Required biaxial strain in the (0001) plane for a given density of PdRh (R-3m)

This memo records a search for the biaxial strain in the (0001) plane at which PdRh (R-3m) reaches a density of 12.023 g/cm³, give or take 0.020 g/cm³. All runs use PBEsol in Quantum ESPRESSO 7.5. I can run the calculation at 0, +0.75, +1.5 and +2.25 % and at no other setting.

A first calculation at +1.5 % yields 12.132 g/cm³. Status: the value is too high. From physics, stretching a crystal usually lowers its density. I therefore ran +2.25 % next, which returned 12.018 g/cm³. The result is within tolerance of the target, so no further runs are needed. Total: two runs.